Calculations with PBEsol, run in the unnamed code, are used to find the strain along [110] under uniaxial stress that brings the volume per atom of SrCu2O2 (I4_1/amd) to 14.241 Å³, allowing 0.009 Å³ either way. The calculations can only be run at a fixed set of settings, however: -1.6, -0.8, 0, +0.8 and +1.6 %.

A first calculation at 0 % comes out at 14.289 Å³.

At this point the value is too high. It is well established that stretching a crystal usually gives it more volume, so -0.8 % is the sensible next step. It gives 14.244 Å³. That lies within the tolerance, and no further runs are needed.